We want to find, among 12 crystals of space group I2_12_12_1 that contain arsenic, a crystal with a band gap of 1.031 eV, allowing 0.060 eV either way. The band gap is calculated one candidate after another with r2SCAN in VASP. Earlier calculations give the volume per atom of each candidate, as listed in the table below.

```
candidate  volume per atom (Å³)
CdAsP                     23.88
CdGeAsP                   23.84
CdSnAsP                   26.90
ZnSiAsP                   20.11
ZnGeAsP                   21.17
CaSiAsP                   22.91
ZnSnAsP                   23.89
MgSiSbAs                  26.63
HgSiSbAs                  27.24
CdPbAsP                   28.49
CdSiSbAs                  27.10
AlBAs2                    17.98
```

For crystals of space group I2_12_12_1 that contain arsenic, earlier results indicate that volume per atom and band gap mostly run against each other. A larger volume per atom tends to mean a smaller value of band gap, and we let this steer the search.

We start with CdPbAsP, for which the calculation gives 0.000 eV. Since the result is too low, we choose ZnGeAsP, whose volume per atom of 21.17 Å³ is smaller. The calculation gives 1.187 eV. The straight line through the two latest results meets the target at a volume per atom of about 22.13 Å³. Among the remaining crystals CaSiAsP, with 22.91 Å³, is closest, and its result is 1.456 eV. Contrary to our rule of thumb, CaSiAsP takes us further from the target. Clearly the volume per atom does not decide everything, and the search goes on. Since the result is too high, we choose MgSiSbAs, whose volume per atom of 26.63 Å³ is larger. The calculation gives 1.006 eV. This crystal is therefore the one we were looking for.